On the biaxial strain in the (0001) plane at which InAlN2 (P3m1) attains a set density

At which biaxial strain in the (0001) plane does the density of InAlN2 (P3m1) come to 5.258 g/cm³, within 0.008 g/cm³? Calculations with PBE, run in the unnamed plane-wave code, are used to answer this. Runs can be performed at the following settings only: 0, +0.5, +1 and +1.5 %.

First, +1 % is tried, giving 5.243 g/cm³. So far the result is too low. It is known that stretching a crystal usually lowers its density. The next setting was therefore +0.5 %, which gave 5.281 g/cm³. +0.5 % and +1 % are neighbouring settings. The target of 5.258 g/cm³ lies between their results, but neither is within the tolerance. The closest is +1 %, with 5.243 g/cm³. Linear interpolation between the two results puts the target at about +0.80 %.